## Finding the strain along [001] under uniaxial stress that gives Cu2ZnSnS4 (I-4) the wanted volume per atom

The target is a volume per atom of 20.411 Å³ for Cu2ZnSnS4 (I-4), within 0.006 Å³, and the setting to be found is the strain along [001] under uniaxial stress. All runs use PBE in VASP 6.6.1. Calculations can be run only at the following settings: -0.8, 0, +0.8 and +1.6 %.

We start at +1.6 %, which gives 20.531 Å³. With the result too high, the choice of the next setting follows from the fact that stretching a crystal usually gives it more volume. Running 0 % gives 20.452 Å³. The straight line through the last two points crosses the target at about -0.83 %. Running at -0.8 %, the closest available setting, gives 20.411 Å³. The value falls within the tolerance of the target, which completes the search in three runs.